## Which of the crystals that contain strontium has the wanted volume per atom?

This search covers 13 crystals that contain strontium. The target is a volume per atom of 33.6 Å³, within 1.0 Å³. We run PBE in the unnamed plane-wave code for one candidate at a time. Below is the mean atomic mass of each candidate. These values are already known.

```
candidate                  mean atomic mass (u)
Sr3Ta2O (P6/mmm)                          106.8
SrTiO3 (Amm2)                              36.7
SrO (Cm)                                   51.8
SrB2 (P6/mmm)                              36.4
SrTa2O2 (I4/mmm)                           96.3
SrTiO3 (cubic perovskite)                  36.7
SrCl2 (Imm2)                               52.8
SrAgI3 (P4/mmm)                           115.2
Na4SrCaSi2 (P-4m2)                         34.5
SrScS2 (Pmmn)                              49.2
Sr2HfF3 (P6/mmm)                           68.5
SrTi (rock salt)                           67.7
Sr2Be (I4/mcm)                             61.4
```

For crystals that contain strontium, earlier results show that a higher mean atomic mass mostly goes with a larger volume per atom. We use this to pick the next candidate. For Na4SrCaSi2, the first candidate, the volume per atom is 26.2 Å³. The result is too low, so we go to a higher mean atomic mass. The next candidate is SrCl2 (mean atomic mass 52.8 u). We get 29.1 Å³. This falls short. We try SrTi, with a higher mean atomic mass of 67.7 u. It gives 33.8 Å³. So this crystal is the one we wanted. We stop.